The aim is to find the pressure at which PdTe2 (CdI2 type) has a density of 8.403 g/cm³ to within 0.040 g/cm³. Each run is a PBE calculation in CP2K 2026.2. Calculations are available only at 0, 1.5, 3 and 6 GPa.

At 0 GPa, the first calculation yields 7.656 g/cm³. The search moves to 1.5 GPa, because the value is too low and pressure raises the density. The result there is 7.899 g/cm³. The last two runs, joined by a straight line, point to about 4.6 GPa. At 6 GPa, the nearest setting available, the result is 8.412 g/cm³. This is within the tolerance, so the search ends after three runs.